**Searching among crystals of the Cu3Au type that contain platinum for a given density of states near the Fermi level**

Here the question is which crystal among 9 crystals of the Cu3Au type that contain platinum reaches a density of states near the Fermi level of 0.637 states/eV per atom, within 0.010 states/eV per atom. We calculate the density of states near the Fermi level candidate by candidate with rSCAN in VASP.

Earlier calculations already give the mean nearest-neighbour distance for each candidate, as listed in the following table.

```json
[
  {"candidate": "LuPt3", "mean nearest-neighbour distance (Å)": 2.871},
  {"candidate": "YPt3", "mean nearest-neighbour distance (Å)": 2.898},
  {"candidate": "PtRu3", "mean nearest-neighbour distance (Å)": 2.700},
  {"candidate": "Fe3Pt", "mean nearest-neighbour distance (Å)": 2.643},
  {"candidate": "Al3Pt", "mean nearest-neighbour distance (Å)": 2.756},
  {"candidate": "ScPt3", "mean nearest-neighbour distance (Å)": 2.817},
  {"candidate": "FePt3", "mean nearest-neighbour distance (Å)": 2.751},
  {"candidate": "Ni3Pt", "mean nearest-neighbour distance (Å)": 2.560},
  {"candidate": "InPt3", "mean nearest-neighbour distance (Å)": 2.841}
]
```

Earlier results for crystals of the Cu3Au type that contain platinum show that those with a larger mean nearest-neighbour distance mostly have a lower density of states near the Fermi level, and we use this to guide the choice of candidates. We begin the search with ScPt3, obtaining a density of states near the Fermi level of 0.665 states/eV per atom. Too high. A crystal with a larger mean nearest-neighbour distance should bring us closer, so we try InPt3 with 2.841 Å, which gives 0.715 states/eV per atom. Contrary to the rule of thumb, InPt3 takes us further from the target. Clearly the mean nearest-neighbour distance does not decide everything, and the search goes on. Since we are above the target, the next candidate should have a larger mean nearest-neighbour distance. We choose LuPt3, whose mean nearest-neighbour distance is 2.871 Å, and get 0.650 states/eV per atom. A straight line through the last two results puts the target at a mean nearest-neighbour distance of about 2.877 Å. Nearest remaining: YPt3 (2.898 Å), which gives 0.638 states/eV per atom. With this result the search is over, because this crystal is the one being sought.